For WTeSe (P-6m2), the minimum direct gap depends on the biaxial strain in the (0001) plane. The search seeks a minimum direct gap of 0.744 eV, within 0.020 eV. The calculations use GPAW with PBE+D3(BJ). The possible settings are 0, +1, +2 and +3 %. Values between them were not calculated.

The search starts at +2 %. This gives 0.515 eV. This lies below the target. To find the direction, a run at 0 % follows. It yields 0.756 eV. The value is within the tolerance of the target, so the search stopped. An interpolation between the runs places exactly 0.744 eV at about +0.10 %.